**Locating a crystal of a given minimum direct gap among crystals of space group I-4**

The study searches 13 crystals of space group I-4 for one with a minimum direct gap of 1.1 eV, within 0.2 eV. We compute the minimum direct gap for one candidate after another, using PBE in CP2K 2026.2. A relaxation with PBEsol precedes these calculations and fixes the structures.

The following table lists the mean atomic mass, known beforehand for every candidate.

\begin{tabular}{lr}
\hline
candidate & mean atomic mass (u) \\
\hline
NaAuRe2O8 & 60.0 \\
BaSrWMoO8 & 52.7 \\
AlGa4P5 & 46.1 \\
AlPO4 & 20.3 \\
BaCaWMoO8 & 48.8 \\
HfSi4GeN8 & 34.0 \\
SrCaTiPbO6 & 47.9 \\
BPO4 & 17.6 \\
GaPO4 & 27.4 \\
LaScNb2O8 & 41.5 \\
ZrHfTiGeO8 & 43.2 \\
TiZnCu2S4 & 46.1 \\
Zn4SiSnO8 & 38.3 \\
\hline
\end{tabular}

Among crystals of space group I-4, a higher mean atomic mass mostly goes with a smaller minimum direct gap, according to earlier results. The search uses this to pick the next candidate. Our first calculation, on LaScNb2O8, returns 3.5 eV. Since the value lies above the target, we choose a higher mean atomic mass and calculate NaAuRe2O8 (60.0 u), which gives 1.3 eV. With this result the search finds its crystal and stops after two runs.